### AlP (zinc blende): finding the pressure that gives a chosen density

For AlP (zinc blende), the density depends on the pressure. Runs with PBE+D3(BJ) in CP2K are used to find where it equals 2.404 g/cm³, within 0.008 g/cm³. The settings open to calculation are 0, 1.5, 3 and 6 GPa.

The first run, at 0 GPa, gives 2.382 g/cm³. The value so far is too low. It is known that pressure raises the density. The next setting is therefore 1.5 GPa, on the side this points to. It gives 2.421 g/cm³. The search ends without a setting that meets the tolerance. The target of 2.404 g/cm³ is bracketed by the results for 0 GPa and 1.5 GPa, which are neighbours. Of these, 1.5 GPa comes closest, with 2.421 g/cm³. Between the two results, a straight line meets the target near 0.8 GPa.